This section finds, by PBE0@PBE calculations in GPAW, the pressure at which the minimum direct gap of KNa2Sb (Heusler) comes within 0.070 eV of 2.157 eV. The crystal structures were relaxed beforehand with PBEsol. Calculations are available only at 0, 1.5, 3 and 6 GPa.

The search begins at 0 GPa with a result of 2.025 eV. The value from the first run, taken at the outermost setting, was too low. This left one side of the range open, and 1.5 GPa was tried next, with the result 2.358 eV. The target 2.157 eV lies between the results for 0 GPa and 1.5 GPa, which are adjacent settings. Neither is within the tolerance. Of the two, 0 GPa is closer (2.025 eV). A straight line between them gives about 0.6 GPa for the target.